**Pressure and the lattice parameter a of SiC (P6_3mc)**

We look for the pressure that brings the lattice parameter a of SiC (P6_3mc) to 3.0536 Å (tolerance 0.0020 Å), calculating with PBE in VASP 6.6.1. Settings available for runs: 0, 3, 6 and 9 GPa. Intermediate values are not covered.

We start at 3 GPa and obtain 3.0798 Å. Pressure usually shortens the lattice parameters. With the value so far too high, the search continues at 9 GPa, which yields 3.0540 Å. The result lies within the tolerance, and the search ends after two runs.